To find out which thickness of a film with (100) faces gives MnMo (Cmmm) a density of states near the Fermi level of 0.996 states/eV per atom, within 0.020 states/eV per atom, we carry out a series of PBE calculations in Quantum ESPRESSO. Calculations are available only at the following settings: 6.2, 7.8, 9.3 and 10.9 Å.

Starting at 7.8 Å, the result is 1.068 states/eV per atom. Being above the target, this result calls for a second run to find the trend. At 10.9 Å we obtain 0.898 states/eV per atom. The target lies between the results at 7.8 Å and 10.9 Å, so we try 9.3 Å, which lies between them. It gives 0.991 states/eV per atom. Since this agrees with 0.996 states/eV per atom within the tolerance, the search is complete after three runs.